**Finding a crystal with a given maximum zone-centre phonon frequency without LO shift among crystals of space group P-43m**

Exercise: which of 13 crystals of space group P-43m has a maximum zone-centre phonon frequency without LO shift of 624.42 cm⁻¹, within 20.00 cm⁻¹? The maximum zone-centre phonon frequency without LO shift is calculated with PBEsol in VASP, one candidate at a time.

The table lists the bulk modulus for each candidate. These values come from earlier calculations.

| candidate | bulk modulus (GPa) |
|---|---|
| KSrIn3P4 | 42.7 |
| Al4SbP3 | 76.0 |
| NbCu3Se4 | 39.7 |
| ZnCd3Te4 | 43.7 |
| Na3LiBr4 | 15.9 |
| In4Sb3As | 45.5 |
| Ga4SbP3 | 73.5 |
| Mg4TiN4 | 134.1 |
| Be4TeSe3 | 73.4 |
| Na3LiI4 | 12.3 |
| Mg3CdS4 | 59.1 |
| Cs4TiSe4 | 13.4 |
| In4SbP3 | 58.5 |

What do earlier results tell us? For crystals of space group P-43m, the maximum zone-centre phonon frequency without LO shift is mostly higher when the bulk modulus is higher. We pick candidates with this in mind.

We start with Na3LiI4. The result is 273.86 cm⁻¹. Too low. We move to a higher bulk modulus and choose Al4SbP3 (76.0 GPa). This gives 403.75 cm⁻¹. The result lies below the target. So we turn to Mg4TiN4, which has a higher bulk modulus of 134.1 GPa. Its value is 625.32 cm⁻¹. This crystal is the one we were looking for.